# Finding the strain along [100] under uniaxial stress that gives MnCrO4 (Cmmm) the wanted mean nearest-neighbour distance

This part concerns MnCrO4 (Cmmm). Using PBEsol calculations in Quantum ESPRESSO, I search for the strain along [100] under uniaxial stress at which its mean nearest-neighbour distance is 1.8672 Å, give or take 0.0007 Å. Runs are possible only at -2.25, -1.5, -0.75 and 0 %, so the answer has to come from these settings.

I started at 0 %, which gives 1.8754 Å. The value so far was too high. Since stretching a crystal usually moves its atoms apart, I moved to −0.75 %, on the side this points to, and obtained 1.8734 Å.

The change was in the right direction but too small. At −2.25 %, further along, the result is 1.8614 Å. The linear estimate from the last two runs is about −1.52 %. At −1.5 %, the nearest setting I can use, the result is 1.8673 Å. This meets the target within the tolerance, so I concluded the search after four runs.